## Pressure required for a target lattice parameter a in Li2FeOsN6 (R-3)

At which pressure does the lattice parameter a of Li2FeOsN6 (R-3) reach 5.153 Å, within 0.005 Å? This is answered with MACE-MPA-0 calculations in MACE 0.3.16. The available settings are limited to 0, 4, 8 and 16 GPa.

The search begins at 0 GPa, with a result of 5.176 Å. The value is too high. Since pressure usually shortens the lattice parameters, the next setting is 8 GPa, which gives 5.126 Å. The last two runs, joined by a straight line, put the target near 3.7 GPa. The run at 4 GPa, the closest setting available, gives 5.153 Å. This meets the target of 5.153 Å within tolerance, so no further runs are needed.